# The volume per atom of crystals of space group I4mm: looking for a target value

The question in this section is which of 13 crystals of space group I4mm has a volume per atom of 12.80 Å³, to within 0.30 Å³. The volume per atom was calculated one candidate at a time with PBEsol in the unnamed code.

For each candidate, the known mean atomic mass is shown in the table below.

| candidate | mean atomic mass (u) |
|---|---|
| Sc2Hf2Cu3Ag | 93.2 |
| Ti2VC2N | 30.8 |
| WSiGe | 94.9 |
| ZrHfTaN3 | 82.1 |
| BaCu4Pb3Te8 | 127.1 |
| Ti2SnN2O | 43.1 |
| TaVO5 | 44.6 |
| SrTaZnO4 | 56.8 |
| PrBC | 54.6 |
| Ta4SeS3N4 | 79.6 |
| YSc2In3N6 | 50.6 |
| SrIrGe3 | 99.5 |
| ZrTaCu | 111.9 |

Among crystals of space group I4mm, previous results show that the volume per atom is mostly larger where the mean atomic mass is higher, so the choice was guided by the mean atomic mass.

The calculation for Sc2Hf2Cu3Ag, the first candidate, gives 17.19 Å³. As this is too high, a crystal with a lower mean atomic mass was needed, and SrTaZnO4, at 56.8 u, gives 13.83 Å³. The last two results give a linear estimate of about 45.6 u for the mean atomic mass. Among those left, TaVO5 comes nearest at 44.6 u, and its result is 16.91 Å³. TaVO5 gives a result further from the target, which goes against the rule of thumb and shows that the mean atomic mass is not all that counts. The search continues below. Since the result is too high, I moved to Ti2VC2N, whose mean atomic mass is lower at 30.8 u, and this gives 9.30 Å³. Based on a straight line through the last two results, the mean atomic mass needed is about 37.1 u. The closest remaining candidate is Ti2SnN2O (43.1 u), giving 12.68 Å³. Since this is within the tolerance, the search ended here with the crystal that was being looked for, having needed five runs.